### Crystals that contain gallium screened by electronic permittivity

Out of 13 crystals that contain gallium, one with an electronic permittivity of 3.4 is sought, within 0.3. Each candidate is calculated in turn with PBEsol in VASP 6.6.1.

The minimum direct gap of each candidate is known from earlier calculations:

```
candidate          minimum direct gap (eV)
Al2GaInO6 (P-3m1)                    2.783
AlGa3P4 (Amm2)                       1.493
MgZnGa4O8 (F-43m)                    2.939
GaAsS4 (I-4)                         1.957
GaAl3N4 (Pm)                         3.449
Sc4GaN5 (I4/m)                       1.311
Li2AlGaO4 (C2/m)                     5.005
Al5GaP6 (P31m)                       2.077
LiGaSiO4 (C2/m)                      3.537
NaGaSe2 (I-42d)                      1.737
YAl2GaN4 (Cm)                        2.658
LaYGa2O6 (I-42m)                     3.627
ZnGaPS (R3m)                         1.764
```

Earlier results for crystals that contain gallium show that those with a larger minimum direct gap mostly have a lower electronic permittivity. This guides the choice of the next candidate. The search starts with Al5GaP6, which gives 8.7. The value lies above the target, so the next candidate needs a larger minimum direct gap. Li2AlGaO4, with 5.005 eV, gives 3.4. That matches the target of 3.4, so this is the crystal sought. The search stops here.